**Matching a target volume per atom within crystals that contain gallium**

This search covers 14 crystals that contain gallium. The target volume per atom is 8.7 Å³, within 0.5 Å³. Candidates are calculated one after the other with PET-OMat-S in UPET.

Each candidate's mean atomic mass is already available:

```
candidate	structure	mean atomic mass (u)
Ga2PN	P3m1	46
Ga4In2As3N3	P3m1	65
AgGaS2	Ama2	60
Al2GaIn2Sb5	Imm2	96
GaIn3P4	P-43m	67
AlGaIn4N6	Cm	53
Ga2CuPt	P4/mmm	100
Al2GaBSb2As2	Cm	66
Li2GaPTe	P4/mmm	48
AlGaInSbAs2	Pmn2_1	81
Zn3Ga3SbAs2S3	Cm	64
AlGaIn3As4P	Cm	77
AlGa2InAsP3	Ima2	56
AlGa2B3N6	P31m	24
```

Among crystals that contain gallium, a higher mean atomic mass mostly goes with a larger volume per atom, according to earlier results. We use this to choose the next candidate.

1. The first candidate, AgGaS2, gives 22.4 Å³.
2. The result is too high. Next is a crystal with a lower mean atomic mass: AlGa2B3N6, with 24 u. It gives 8.7 Å³.

This crystal meets the target. The search is complete.